The question here is at which strain along [0001] under uniaxial stress the uniaxial stress of ZrTi2N3 (P-3m1) reaches −2.66 GPa, within 0.50 GPa. Calculations with rev-vdW-DF2 in CP2K are used to answer it. Runs are possible at -1.5, -0.75, +0.75 and +1.5 % and at no other setting.

Starting at +1.5 %, the calculation gives 5.11 GPa. The value so far is too high. Since more stretching needs more tensile stress, the next run moves to −0.75 %, which gives −2.58 GPa. This meets the tolerance, and no further runs are needed.